The question was which of 10 films that contain selenium had an ionisation energy of 6.145 eV, within 0.050 eV. I calculated the ionisation energy for one candidate at a time with PBE in GPAW 26.7.0. The mean nearest-neighbour distance of each candidate was already known from earlier calculations:

<table>
<tr><th>candidate</th><th>crystal structure</th><th>film</th><th>mean nearest-neighbour distance (Å)</th></tr>
<tr><td>GaInTeSe(100)</td><td>C2</td><td>8.4 Å</td><td>2.6427</td></tr>
<tr><td>InCuSeS(11-20)</td><td>R3m</td><td>8.0 Å</td><td>2.3734</td></tr>
<tr><td>Zn2SeS(11-20)</td><td>P3m1</td><td>3.9 Å</td><td>2.3035</td></tr>
<tr><td>Li4SeS(11-20)</td><td>R-3m</td><td>4.2 Å</td><td>2.4060</td></tr>
<tr><td>Ga2Se3(010)</td><td>Cc</td><td>12.0 Å</td><td>2.4015</td></tr>
<tr><td>Hg2TeSe(11-20)</td><td>P3m1</td><td>9.1 Å</td><td>2.6988</td></tr>
<tr><td>Ge2SnTe2Se(010)</td><td>Cm</td><td>6.3 Å</td><td>2.6679</td></tr>
<tr><td>Cd4SeS3(010)</td><td>Cm</td><td>10.6 Å</td><td>2.5325</td></tr>
<tr><td>ZnHgSeS(11-20)</td><td>P3m1</td><td>8.3 Å</td><td>2.3983</td></tr>
<tr><td>Pb3SeS2(11-20)</td><td>P-3m1</td><td>8.6 Å</td><td>2.7728</td></tr>
</table>

Earlier results for films that contain selenium showed that those with a larger mean nearest-neighbour distance mostly had a lower ionisation energy, so I used that to guide the choice. My first pick was InCuSeS(11-20), with a result of 4.801 eV. The result was below the target, so the next candidate needed a smaller mean nearest-neighbour distance. I chose Zn2SeS(11-20) (2.3035 Å), which gave 6.148 eV. That was it: Zn2SeS(11-20) came out at 6.148 eV, meeting the target of 6.145 eV. The search took two runs.